Using PBE in CP2K 2026.2, I searched for the pressure at which RbPbBr3 (cubic perovskite) has a mean nearest-neighbour distance of 3.11 Å, with a tolerance of 0.01 Å. It should be said that runs could only be carried out at 0, 2, 4 and 6 GPa, and no intermediate settings were considered.

The first run, at 0 GPa, gives 3.24 Å.

It is known that pressure usually brings the atoms closer together. As the result up to this point was too high, this pointed towards 2 GPa, which gave 3.15 Å.

The last step went the right way but not far enough, so the next run was further on, at 4 GPa. It gives 3.09 Å.

The search found no setting within the tolerance. The results for 2 GPa and 4 GPa, which are neighbours, lie on either side of the target of 3.11 Å. Of these, 4 GPa is closer, with 3.09 Å. By linear interpolation, the target would be reached at about 3.3 GPa.

The following table brings together all of the runs, listed in the order they were completed.

| pressure (GPa) | mean nearest-neighbour distance (Å) |
|---|---|
| 0 | 3.24 |
| 2 | 3.15 |
| 4 | 3.09 |